**The biaxial strain in the (001) plane required for a set volume per atom in Mg3FeSi2O8 (Pmc2_1)**

Problem: find the biaxial strain in the (001) plane for which the volume per atom of Mg3FeSi2O8 (Pmc2_1) equals 11.100 Å³ within a tolerance of 0.020 Å³. Calculations use MACE-MPA-0 in MACE 0.3.16. Consider only -1, 0, +1 and +2 %, since runs at any other setting are not possible here.

We begin at -1 % and obtain 10.859 Å³.

With the value too low, the next setting is chosen on the side indicated by the fact that stretching a crystal usually gives it more volume. This is 0 %, and the result is 10.977 Å³.

The line through the two most recent results meets the target at roughly +1.0 %. Rounded to an available setting, this is +1 %, giving 11.099 Å³.

The tolerance is satisfied, and the search is complete.

All runs are tabulated below in the order performed.

| strain (%) | volume per atom (Å³) |
|---|---|
| -1 | 10.859 |
| 0 | 10.977 |
| 1 | 11.099 |